Selecting a crystal by effective hole mass from crystals that contain aluminium

This section looks among 14 crystals that contain aluminium for one whose effective hole mass lies within 0.100 mₑ of 2.772 mₑ. Each candidate was calculated in turn with r2SCAN in the unnamed code. Before these calculations, I relaxed the crystal structures with PBEsol.

Earlier calculations give the band gap for every candidate, as shown below.

| candidate | band gap (eV) |
|---|---|
| AlGa4SbAs4 (Cm) | 0.8 |
| Al2In4As3P3 (Cm) | 1.3 |
| AlGa5As3P3 (Cm) | 1.5 |
| YAl2Ga2N5 (R3m) | 1.1 |
| AlInO3 (Cm) | 2.4 |
| YSc3Al2N6 (C2/m) | 0.9 |
| ScAl3Ga2N6 (Cm) | 3.6 |
| GaAlP2 (Pmc2_1) | 1.7 |
| NbAlO4 (Pnc2) | 3.6 |
| Al2AsP (R3m) | 1.7 |
| LaScAl2O6 (P4/nbm) | 3.3 |
| AlGa4N5 (R3m) | 2.5 |
| Sc3AlInN5 (Cm) | 1.6 |
| Al3Ga5InSb3As6 (P31m) | 0.5 |

For crystals that contain aluminium, earlier results indicate that the effective hole mass is mostly larger where the band gap is larger. I chose the candidates accordingly.

I began with GaAlP2, which gave 0.369 mₑ.

This is too low, so I turned to a crystal with a larger band gap: ScAl3Ga2N6, whose band gap is 3.6 eV. It gave 2.779 mₑ.

Its value matches the target of 2.772 mₑ within the tolerance, so this is the crystal I was looking for.